# Finding the biaxial strain in the (100) plane that gives Hf2TiNbSi4 (Pmmm) a chosen volume per atom

We want to find the biaxial strain in the (100) plane at which Hf2TiNbSi4 (Pmmm) has a volume per atom of 16.025 Å³, give or take 0.020 Å³. To get there we run PBEsol calculations in VASP. The settings we can run are -0.8, 0, +0.8 and +1.6 %, and those are the only ones available to us.

Starting at 0 %, we get 15.887 Å³. Here the physics tells us where to go: stretching a crystal usually gives it more volume. Our value is too low, so we step to +1.6 % and get 16.170 Å³. From the last two runs, a linear estimate says about +0.78 %. We go to +0.8 %, as close as we can get, and the result is 16.028 Å³. This is close enough to 16.025 Å³, and we can stop after three runs.

To keep track, this is the full list of runs, in the order they were done.

```
strain (%)  volume per atom (Å³)
0                         15.887
1.6                       16.170
0.8                       16.028
```